**A crystal with the wanted formation energy among crystals of space group P4/mmm**

Which of 11 crystals of space group P4/mmm has a formation energy of -2.726 eV/atom, within 0.100 eV/atom? We calculate the formation energy for one candidate at a time, with PBE in VASP. The mean nearest-neighbour distance of each candidate is known from earlier calculations:

| candidate | mean nearest-neighbour distance (Å) |
|---|---|
| FeNi6Pt | 2.50 |
| Fe13Ni3 | 2.47 |
| ZnCdTe2 | 2.99 |
| La3Al2FeO9 | 2.06 |
| Ba4Zr5PbO15 | 2.28 |
| MnNi9Pt2 | 2.55 |
| Sc2ZrPbO6 | 2.15 |
| NaBiS2 | 2.78 |
| Ba3HfPb2O9 | 2.31 |
| NaCuF2 | 2.28 |
| Ga3Ni9C | 2.25 |

In earlier results for crystals of space group P4/mmm, the formation energy is mostly higher where the mean nearest-neighbour distance is larger. This is used to pick candidates.

The first candidate is FeNi6Pt, with a formation energy of -0.072 eV/atom.

Too high. We move to a smaller mean nearest-neighbour distance and take Sc2ZrPbO6 (2.15 Å), which gives -2.499 eV/atom.

A straight line through the last two results meets the target at a mean nearest-neighbour distance of about 2.12 Å, so we calculate La3Al2FeO9, the nearest remaining at 2.06 Å, and get -2.987 eV/atom.

With all three runs done, the search has not reached its target of -2.726 eV/atom. The mean nearest-neighbour distance sought should fall between 2.06 Å and 2.15 Å, as the results and the search rule indicate, but the untried candidates all lie outside that range. The closest value, -2.499 eV/atom, belongs to Sc2ZrPbO6.